I looked for the pressure at which the electronic permittivity of BaS (rock salt) comes to 5.053, within 0.006, using PBEsol in Quantum ESPRESSO. Runs are possible only at 0, 0.5, 1 and 1.5 GPa.

The first setting is 0 GPa. The result is 5.004. With the first run at the limit of the range giving a value that was too low, every remaining setting lies on one side of it. Next in line was 1 GPa, which gave 5.065.

With the target between the results at 0 GPa and 1 GPa, the next setting is 0.5 GPa, giving 5.035. Between the neighbouring settings 0.5 GPa and 1 GPa, the result crosses 5.053, but neither one is within the tolerance. So no available setting meets the target. The closest result is 5.065, from 1 GPa. Linear interpolation puts 5.053 at about 0.80 GPa.

The table lists every run from the steps above, in order.

```json
[
  {"pressure (GPa)": 0, "electronic relative permittivity": 5.004},
  {"pressure (GPa)": 1, "electronic relative permittivity": 5.065},
  {"pressure (GPa)": 0.5, "electronic relative permittivity": 5.035}
]
```